This section finds the biaxial strain in its plane giving PtTe2 (single layer) an electron affinity of 3.990 eV, within 0.010 eV, using HSE06@PBE calculations in GPAW 26.7.0. Crystal structures were relaxed with PBEsol before these calculations. The data set contains runs at 0, +1, +2 and +4 % and at no other settings.

Run 1: 0 %, result 3.877 eV. The search started at an end of the setting range. That run gave a value below the target, so the remaining candidates all lie on one side of it. +1 % is next and gives 3.935 eV. A straight line through the last two runs reaches the target at about +1.9 %. The nearest available setting is +2 %, which gives 3.997 eV. This value meets the target within the tolerance, and the search is finished after three runs.